### Band gap of Cd5Te2SeS2 (I-4m2) as a function of strain along [001] under uniaxial stress

The question addressed here is at which strain along [001] under uniaxial stress the band gap of Cd5Te2SeS2 (I-4m2) comes to 0.453 eV, allowing a deviation of 0.007 eV. Calculations with PBE+D3(BJ), run in VASP, are used to answer it. The geometries come from an earlier relaxation with PBE and were kept as they were for the present calculations. Because runs are possible only at -2.4, -1.2, 0, +1.2 and +2.4 %, any setting outside this list lies beyond what the data set can address.

Starting at 0 %, the value obtained is 0.386 eV.

This is too low, and a single run does not show which way to move, so a second run is made at -2.4 %, which gives 0.453 eV.

As this lies within the tolerance of the target, the search ended at this point.